# Search among crystals that contain indium for a crystal with a specified Young's modulus

Among 9 crystals that contain indium, the aim was to find one with a Young's modulus of 20 GPa within 3 GPa. The Young's modulus was calculated for one candidate at a time with HSE06 in VASP 6.6.1.

Earlier calculations had given the formation energy of every candidate. These values are collected in the following table.

```
candidate	structure	formation energy (eV/atom)
Ca2InAgSe4	I-42m	-1.2279
ScInS2	R-3m	-1.4415
In2CdSiAs4	I-42m	-0.2870
GaInCdSiAs4	I-4	-0.3118
GaInP2	P3m1	-0.3714
CaMgInAgSe4	I-4	-1.1091
Mg2InAgSe4	I-42m	-0.9865
MgZrInIr	F-43m	-0.6435
InCdPS	R3m	-0.5254
```

Among crystals that contain indium, earlier results showed that the Young's modulus was mostly higher where the formation energy was higher, and candidates were chosen accordingly. For Mg2InAgSe4, the first crystal calculated, the result was 44 GPa. The value was above the target. A crystal with a lower formation energy, Ca2InAgSe4 at −1.2279 eV/atom, was calculated next and yielded 20 GPa. This matched the target of 20 GPa within the tolerance, so this crystal was the one being looked for.